The question addressed here is which of 13 crystals that contain oxygen reaches a volume per atom of 13.79 Å³, with a tolerance of 0.10 Å³. It is answered by calculating the volume per atom with SevenNet-l3i5 in SevenNet 0.13.0, candidate by candidate.

The mean atomic mass of each candidate is already known and is listed below.

| candidate | mean atomic mass (u) |
|---|---|
| Cu3SeO2 (P-6m2) | 50 |
| TiIrO4 (I-4m2) | 51 |
| Na2TaNbO6 (R-3) | 42 |
| ScAuO2 (R-3m) | 68 |
| Ga2SiGeO7 (Cm) | 32 |
| LaScGa2O6 (I-42m) | 42 |
| In4PClO4 (C2/m) | 59 |
| TiWO5 (Pmn2_1) | 45 |
| LaYNb2O8 (P2) | 45 |
| Zn2AlInO5 (P6_3/mmc) | 39 |
| AlGaI6O18 (P3) | 44 |
| In2O3 (C2/m) | 56 |
| SrSc2TiO6 (R32) | 32 |

For crystals that contain oxygen, previous results show a tendency for the volume per atom to be larger where the mean atomic mass is higher. This is used to guide the search.

1. The first candidate is ScAuO2, whose volume per atom comes out as 14.27 Å³.
2. Too high, so In4PClO4 is tried next, with a lower mean atomic mass of 59 u. Its result is 18.38 Å³.
3. The result for In4PClO4 moved away from the target, contrary to the rule of thumb, which shows that the mean atomic mass alone does not decide the outcome. The search continues. With the value too high, Ga2SiGeO7 is chosen next for its lower mean atomic mass of 32 u. The calculation returns 11.43 Å³.
4. This lies below the target. With its higher mean atomic mass of 45 u, TiWO5 is calculated next and gives 13.59 Å³.
5. With the value too low, Cu3SeO2 is chosen next for its higher mean atomic mass of 50 u. The calculation returns 13.83 Å³.

The target is reached for Cu3SeO2, at 13.83 Å³, after five runs in total.